## Search for a target shear modulus among crystals of space group C2/m that contain oxygen

This section searches 13 crystals of space group C2/m that contain oxygen for one whose shear modulus is 36 GPa, within 2 GPa. Each candidate is calculated separately with SevenNet-0 in SevenNet.

The table below lists the volume per atom of each candidate as obtained in earlier calculations.

```
candidate,volume per atom (Å³)
Ge2OF5,12.14
NaLiMgGeO4,10.05
Sr2ZrPbO6,14.86
AlGaIn2Cd2O8,12.89
ScInCu2O4,13.68
FeNi5O6,9.60
Cd4SiSnO8,13.53
Cr2GaAuO4,11.99
MgGeO3,11.29
Mg3Zn2O5,9.85
HfGeO4,13.10
Zr3Hf2O10,11.18
Al2Ga2SnO8,11.32
```

Earlier results for crystals of space group C2/m that contain oxygen show that a larger volume per atom mostly goes with a lower shear modulus. This tendency guided the choice of candidates.

The first candidate is Ge2OF5, with a calculated shear modulus of 23 GPa.

The result lies below the target, so Zr3Hf2O10, whose volume per atom is smaller at 11.18 Å³, is calculated next. It yields 98 GPa.

A linear estimate from the last two results places the target near a volume per atom of 11.97 Å³. The closest remaining candidate is Cr2GaAuO4 (11.99 Å³), which gives 45 GPa.

The search ended without a result. On the evidence of the computed values and the rule that guided the selection, the sought crystal would have a volume per atom between 11.99 Å³ and 12.14 Å³, but none of the remaining untried candidates falls within that range. The closest value obtained was that of Cr2GaAuO4, at 45 GPa.